Among 11 crystals that contain silicon, a crystal with an elastic constant C44 of 20.6 GPa, within 5.0 GPa, is sought. Candidates are calculated one after the other with GFN1-xTB in tblite 0.8.0. Below, the candidates are listed together with their volume per atom, known from earlier calculations.

| candidate | structure | volume per atom (Å³) |
|---|---|---|
| HfSi5N8 | I-4 | 11.03 |
| SiGeSn2 | P-4m2 | 27.92 |
| Si2PbN4 | I-42d | 12.54 |
| Si5SnN8 | F-43m | 9.44 |
| TiSi4C5 | P3m1 | 11.29 |
| SiGe | wurtzite | 23.16 |
| Ti3SiC4 | P-43m | 11.60 |
| Si4PbC5 | I-4 | 12.15 |
| Si7Ge5 | P3m1 | 22.91 |
| TiSi3C4 | R3m | 11.28 |
| Si6GePb | P3m1 | 24.39 |

Among crystals that contain silicon, a larger volume per atom has mostly been found together with a lower elastic constant C44 in earlier results. The choice of the next candidate is guided by this.

A first calculation was made for Ti3SiC4, giving 48.7 GPa.

The last result lies above the target, which points to a crystal with a larger volume per atom. Si2PbN4, at 12.54 Å³, produces 79.5 GPa.

The result for Si2PbN4 moved away from the target, against the rule of thumb, so the volume per atom is evidently not all that counts. The search was continued. Since the result was too high, Si7Ge5 was chosen next for its larger volume per atom of 22.91 Å³. A value of 30.2 GPa was obtained.

According to a straight line through the last two results, a volume per atom of about 24.93 Å³ is needed. The nearest remaining candidate, Si6GePb (24.39 Å³), gave 21.6 GPa.

This crystal is therefore taken to be the one sought, and the search is concluded after four runs.